For Si5Ge2Sn3 (R3m), the pressure that gives a lattice parameter c of 49.59 Å, within 0.06 Å, is sought here with PBEsol in VASP. The accessible settings are limited to 0, 1.5, 3 and 6 GPa, and no intermediate values can be run.

A first run at 0 GPa yields 50.74 Å. So far the result is too high, and pressure usually shortens the lattice parameters. This points to 1.5 GPa as the next setting, which yields 50.39 Å. A straight line through the last two runs reaches the target at about 4.9 GPa. The nearest available setting is 6 GPa, which gives 49.58 Å. This is within the tolerance of the target, and the search ends.